## A search over strain along [0001] under uniaxial stress for the wanted minimum direct gap of LaScO3 (P6_3/mmc)

Take LaScO3 (P6_3/mmc). We change its strain along [0001] under uniaxial stress until the minimum direct gap is 3.761 eV, within 0.006 eV. The calculations are r2SCAN+rVV10, done in VASP. All structures had already been relaxed with PBEsol. The values here were calculated on those structures. There are runs at 0, +1, +2 and +3 %. Those are the only settings we can use.

The search begins at 0 %, which gives 3.805 eV.
With the extreme setting yielding an excessive value in the first run, the remaining candidates all lie on a single side. The subsequent calculation at +1 % returns 3.775 eV.
The trend is right. We just need more of it, so we run at +2 %. That gives 3.745 eV.
The target 3.761 eV is between two neighbouring settings, +1 % and +2 %. Each result is outside the tolerance. The closer of the two is +1 %, which gives 3.775 eV. If we connect the two results with a straight line, it reaches the target at about +1.5 %.

All the runs are collected in the table that follows. The order is the order in which they were made.

| strain (%) | minimum direct gap (eV) |
|---|---|
| 0 | 3.805 |
| 1 | 3.775 |
| 2 | 3.745 |